For Ba2ZrSnO6 (P4/mmm), which pressure gives a density of 6.7 g/cm³, within 0.1 g/cm³? We answer this with calculations in the chgnet package, using CHGNet 0.3.0. Only the settings 0, 3, 6 and 12 GPa are available for calculation.

Starting at 0 GPa, we obtain 6.4 g/cm³.

The value so far is too low. Since pressure raises the density, the next setting to try is 6 GPa, which gives 6.7 g/cm³.

The value lies inside the tolerance, so the search finishes with two runs.